### Cs4ZrHfI12 (R-3m): matching a target density through the share of I replaced by Br

Our goal was a density of 4.98 g/cm³, within 0.03 g/cm³, for Cs4ZrHfI12 (R-3m). The question was which share of I replaced by Br gave this, and we found out by calculation with PBEsol in the unnamed code. We could only run calculations at 0, 33.3, 41.7, 91.7 and 100 %, so we limited the search to these settings.

Our first run was at 33.3 %. It gave 4.88 g/cm³.
That was too low. To learn which way the value changed, we ran a second calculation at 41.7 %, which gave 4.84 g/cm³.
From the last two points, a straight line gave about 12.3 % for the target. The nearest available setting was 0 %. It gave 5.03 g/cm³.
We had run out of settings to try. The two neighbouring settings 0 % and 33.3 % bracketed the target of 4.98 g/cm³, yet both missed the tolerance. Of the two, 0 % came closer, giving 5.03 g/cm³. A linear estimate between them put the target at roughly 11.1 %.